## A target density among crystals that contain oxygen

Calculations with LDA in SIESTA are made one candidate at a time, to find which of 11 crystals that contain oxygen has a density of 4.985 g/cm³, within 0.100 g/cm³.

For every candidate, the mean atomic mass is known in advance, as follows.

```
candidate          structure  mean atomic mass (u)
SnPbO2                  P4mm                  89.5
LiWO3                   R-3c                  47.8
K3LiNb4O12               R3m                  34.4
SrBiNO2               I4/mcm                  68.5
Mg5HgO6                P-6m2                  34.8
BaMg3O4                Pm-3m                  34.3
BaCdW2O8                 I-4                  62.1
CaSbO3      cubic perovskite                  42.0
ZrSnO4                 P-3m1                  45.7
Mg3CO                   Cmme                  20.2
Sn2O3                   Cmcm                  57.1
```

Earlier results for crystals that contain oxygen show that those with a higher mean atomic mass mostly have a higher density as well, which helps guide the choice. The search starts with BaMg3O4, which gives 4.267 g/cm³. To bring the value up, a crystal with a higher mean atomic mass is chosen: ZrSnO4, at 45.7 u. It gives 5.789 g/cm³. The last two points suggest, along a straight line, a mean atomic mass near 39.7 u. Among those left, CaSbO3 is closest at 42.0 u, and its result is 4.947 g/cm³. That matches the target of 4.985 g/cm³, so this crystal is the one sought.